### Search for a density target among crystals that contain palladium

Problem: which of 16 crystals that contain palladium has a density of 11.9 g/cm³ within 0.2 g/cm³? The density is calculated one candidate at a time with HSE06 in the unnamed code. Known mean atomic mass of the candidates:

```
candidate  structure  mean atomic mass (u)
Al5CoPd3        Imm2                    57
TiPd          P2_1/m                    77
LiPd       CsCl type                    57
InNiCuPd        Pmmm                    86
LiPd2Sn      Heusler                    85
AgPd            Pmmn                   107
PdPtSi4         Fdd2                    69
Pd3PtSi8        C2/m                    62
PdIrGe2       Pmc2_1                   111
PdPt2         I4/mmm                   166
Al4CoPd4          Cm                    66
GaPd       CsCl type                    88
NiCuPdSn        Pmmm                    87
Al2CoPd6          Cm                    83
Ti2Pd         P4/nmm                    67
Cu3Pd       P6_3/mmc                    74
```

For crystals that contain palladium, earlier results indicate that the density is mostly higher where the mean atomic mass is higher. The search uses this as a guide.

The first candidate is NiCuPdSn, with a density of 10.1 g/cm³. The value is below the target, which calls for a higher mean atomic mass. AgPd, at 107 u, gives 11.0 g/cm³. Too low. Next: PdIrGe2, with a higher mean atomic mass (111 u). Result: 11.8 g/cm³. With this result the crystal matches the target of 11.9 g/cm³ within the tolerance, and the search stops.